# Finding the biaxial strain in the (110) plane that gives AlB3N4 (P-4m2) the wanted mean nearest-neighbour distance

Task: find the biaxial strain in the (110) plane at which the mean nearest-neighbour distance of AlB3N4 (P-4m2) reaches 1.645 Å, within 0.002 Å. Each trial is an SCAN calculation in VASP. Keep in mind that calculations are possible at -3, -1.5, 0, +1.5 and +3 % only.

We start at 0 % and obtain 1.624 Å.
So far the result is too low, and it is known that stretching a crystal usually moves its atoms apart. The search therefore continues with +3 % and obtains 1.646 Å.
Since this is within the tolerance, no further runs are needed. In total the search took two runs.
Between the runs, an interpolation puts the exact value of 1.645 Å at about +2.86 %.